### Choosing from crystals that contain iron by longitudinal speed of sound

I looked for a crystal among 9 crystals that contain iron with a longitudinal speed of sound of 5.448 km/s within 0.080 km/s, calculating one candidate at a time with PET-OMat-S in UPET 0.3.1. For every candidate, the mean atomic mass is known in advance:

<table>
<tr><th>candidate</th><th>structure</th><th>mean atomic mass (u)</th></tr>
<tr><td>Fe3Ge2</td><td>P-6m2</td><td>62.6</td></tr>
<tr><td>FeAgPd6</td><td>P4/mmm</td><td>100.3</td></tr>
<tr><td>YFeBi2O6</td><td>R3</td><td>65.9</td></tr>
<tr><td>Fe2Ni3</td><td>C2/m</td><td>57.6</td></tr>
<tr><td>MnFe2Pt</td><td>P-6m2</td><td>90.4</td></tr>
<tr><td>FeCo3Ni</td><td>Cm</td><td>58.3</td></tr>
<tr><td>Cd2Fe3Ni3C2</td><td>P4mm</td><td>59.2</td></tr>
<tr><td>FeCuAuPt</td><td>Pmm2</td><td>127.9</td></tr>
<tr><td>Al3GaFeNi3</td><td>P4mm</td><td>47.8</td></tr>
</table>

The choice of candidates rests on earlier results for crystals that contain iron: those with a higher mean atomic mass mostly have a lower longitudinal speed of sound.

FeCuAuPt comes first. The calculation gives 3.999 km/s. Below the target. YFeBi2O6 has a lower mean atomic mass, 65.9 u, and gives 4.259 km/s. Since the value is too low, the next choice is Al3GaFeNi3, whose mean atomic mass is lower at 47.8 u. The result is 6.176 km/s. The last two results give a linear estimate of about 54.7 u for the mean atomic mass. Among the remaining candidates, Fe2Ni3 is nearest at 57.6 u. It gives 5.463 km/s. The result for Fe2Ni3, 5.463 km/s, meets the target of 5.448 km/s. That took four runs.